Adjusting the biaxial strain in the (001) plane to obtain a chosen mean nearest-neighbour distance for Ta7W (Im-3m)

This study searches for the biaxial strain in the (001) plane that brings the mean nearest-neighbour distance of Ta7W (Im-3m) to 2.8894 Å, to within 0.0020 Å, using MACE-MPA-0 calculations in MACE. Only the settings 0, +1.5, +3 and +4.5 % were available for the runs.

The search begins at 0 %, with a result of 2.8553 Å. At this point the result is too low. It is known that stretching a crystal usually moves its atoms apart. This points the search toward +3 %, where the value is 2.8775 Å. According to a straight line through the previous two runs, the target lies at about +4.6 %. At +4.5 %, the setting closest to this, the calculation gives 2.8903 Å. This is within the tolerance of the target, so the search ends here.